The aim was to find the strain along [100] under uniaxial stress for which the minimum direct gap of Zn4Hg4Se3S5 (Cm) equals 0.163 eV to within 0.006 eV. To this end, PBEsol calculations were run with VASP. No runs can be carried out except at 0, +1, +2 and +3 %.

At 0 %, a value of 0.234 eV was obtained in the first run.
A value above the target was obtained in the first run, which used a setting at one end of the range. The search is therefore continued on the one remaining side, with +2 %. The result is 0.176 eV.
The target was approached but not reached. The setting was therefore advanced to +3 %, which gave 0.147 eV.
Between +2 % and +3 %, which are neighbours among the available settings, the target of 0.163 eV is passed, but neither of their results falls within the tolerance. The result closest to the target is that of +2 %, with 0.176 eV. By a straight line between the two results, the target would be reached at about +2.4 %.